# A crystal with a given minimum direct gap among crystals that contain molybdenum

Search over 14 crystals that contain molybdenum for a minimum direct gap of 1.51 eV within 0.03 eV. Method: LDA in FLEUR MaX-R8.1, one candidate per run. Each structure was first relaxed with rev-vdW-DF2. The mean atomic mass, already known, is listed for each candidate:

| candidate | structure | mean atomic mass (u) |
|---|---|---|
| WMoTe4 | Pmma | 131.70 |
| WMoTeS3 | P3m1 | 83.93 |
| WMoTe4 | C2/m | 131.70 |
| Mo4Te7Se | P3m1 | 113.00 |
| WMoSe4 | P-6m2 | 99.28 |
| WMo3S8 | P-6m2 | 60.68 |
| W2Mo2Te5Se3 | P3m1 | 119.54 |
| W3MoTe8 | P-6m2 | 139.02 |
| WMoS4 | P-6m2 | 68.01 |
| W3MoSe7S | P3m1 | 102.69 |
| MoTeSe | P6_3mc | 100.84 |
| WMoSe3S | P3m1 | 91.46 |
| WMoSe4 | Pmma | 99.28 |
| WMoSe4 | P-3m1 | 99.28 |

In earlier results for crystals that contain molybdenum, mean atomic masses and minimum direct gaps mostly move in opposite directions, a higher mean atomic mass going with a smaller minimum direct gap. This guides the choice.

For WMoTe4 (Pmma), tried first, the minimum direct gap comes out at 0.80 eV.

Too low, hence WMoS4, with mean atomic mass 68.01 u, which is lower. It gives 1.51 eV.

This is the crystal sought. The search took two runs.